This search goes through 9 crystals of space group P-43m looking for a band gap of 2.454 eV, within 0.070 eV. We run revPBE in FLEUR MaX-R8.1 on one candidate at a time. Before these calculations, we relaxed all structures with PBEsol.

The table gives the known mean atomic mass of each candidate.

```
candidate  mean atomic mass (u)
Cu4SO                      50.4
Au4SO                     139.3
TaCu3S4                    62.5
Ag4SO                      79.9
Hg4Te3Se                  158.0
Mg4SnN4                    30.2
Mg4HfN4                    36.9
Mg4ZrN4                    27.2
Mg4TiN4                    22.3
```

Among crystals of space group P-43m, a higher mean atomic mass has mostly gone with a smaller band gap in earlier results, so that is our guide here. The search opens with Cu4SO. Its band gap is 1.171 eV. The value is too low, so we went for Mg4TiN4, which has a lower mean atomic mass of 22.3 u. It gives 2.408 eV. With that, we have found the crystal we wanted, and no further candidates need checking.